To find which of 13 crystals that contain aluminium reaches a band gap of 2.7 eV (within 0.1 eV), candidates were run one by one with r2SCAN in the unnamed plane-wave code. The crystal structures had been relaxed with rVV10 before these calculations. For guidance, the table gives the already known mean atomic mass of every candidate.

```
candidate  structure  mean atomic mass (u)
AlB2N3           R32                 15.10
AlGaSbN         P3m1                 58.12
AlBN2           Amm2                 16.45
AlB2P3          P3m1                 23.59
Al2BN3          Amm2                 17.80
AlB2N3          Amm2                 15.10
Al2B2PN3       P-6m2                 18.57
AlBP2           P3m1                 24.93
AlN         P6_3/mmc                 20.49
Al2B2P3N       P-6m2                 22.81
AlBN2           C2/m                 16.45
AlBAs2          C2/m                 46.91
AlB3As4         C2/m                 44.89
```

Among crystals that contain aluminium, a higher mean atomic mass has mostly gone with a smaller band gap in earlier results, and the search uses this as a guide.

A first calculation for AlB2P3 returns 0.0 eV. Since the result falls short, AlB2N3 (R32) is chosen for its lower mean atomic mass of 15.10 u. Result: 2.7 eV. Since this crystal fits, the search stops after two runs.